How to find the pressure that gives Lu2Sc2Si3 (P-6m2) a wanted mean nearest-neighbour distance

Using MACE-MPA-0 in MACE, we calculate the mean nearest-neighbour distance of Lu2Sc2Si3 (P-6m2) at several settings of the pressure, looking for the one that gives 2.6370 Å within 0.0040 Å. Runs are available at 0, 2, 4, 6 and 8 GPa and at no other settings.

Our starting point is 0 GPa, which gives 2.6634 Å. Our current value is too high. Because pressure usually brings the atoms closer together, the next run uses 4 GPa, and the result is 2.6185 Å.

Drawing a straight line through the last two results, we expect the target near 2.4 GPa. We run at 2 GPa, the closest setting we can use, and get 2.6398 Å. This lies within the tolerance, so we are done.